### Finding the biaxial strain in the (0001) plane that gives MgZnO2 (P3m1) a target mean nearest-neighbour distance

For MgZnO2 (P3m1), we seek the biaxial strain in the (0001) plane at which the mean nearest-neighbour distance equals 1.965 Å within 0.001 Å, using rigid-ion Morse calculations in LAMMPS. For reference, the available settings are -2, -1, 0, +1 and +2 %, and no others.

A first run is made at +1 %. The result is 1.975 Å.

The current value is too high. From physics, stretching a crystal usually moves its atoms apart, so the search steps to −1 %. This gives 1.965 Å. After two runs, the answer is −1 %, where the value is 1.965 Å, in agreement with the target of 1.965 Å.